The task is to find, among 14 crystals that contain thallium, a crystal whose minimum direct gap lies within 0.20 eV of 5.58 eV. Candidates are calculated one after the other with HSE06 in VASP 6.6.1. The crystal structures had been relaxed with PBE before these calculations. The mean atomic mass of each candidate is already known and is listed below.

```
candidate            structure  mean atomic mass (u)
TlBr                 CsCl type                 142.1
TlPbI3        cubic perovskite                 158.5
TaTl3Se4                 I-43m                 138.7
InTl2CuCl6               P-3m1                  80.0
RbTlSn2I6               P4/mmm                 128.9
TlAsF6                     R-3                  49.2
TiZnTl2S4                 C2/m                  81.3
Cs2TlBiBr6               Fm-3m                 115.9
AlTlF4                  I4/mcm                  51.2
HfZnTl2S4                 C2/m                  97.6
Ga4Tl4TeSe6S              Amm2                 108.1
YTlS2                     R-3m                  89.4
NbTl3Se4                 I-43m                 127.7
TlClO4                   F-43m                  50.6
```

Since earlier results for crystals that contain thallium show that those with a higher mean atomic mass mostly have a smaller minimum direct gap, the mean atomic mass of each candidate offered a guide to where its minimum direct gap would lie. Starting with YTlS2, the calculation gives 3.29 eV. This is too low, so a crystal with a lower mean atomic mass is next: TlAsF6, whose mean atomic mass is 49.2 u. It gives 5.98 eV. According to a straight line through the last two results, a mean atomic mass of about 55.2 u should meet the target. The closest of the remaining crystals is AlTlF4, with 51.2 u, which gives 5.50 eV. This crystal is the one that was looked for, and the search ends after three runs.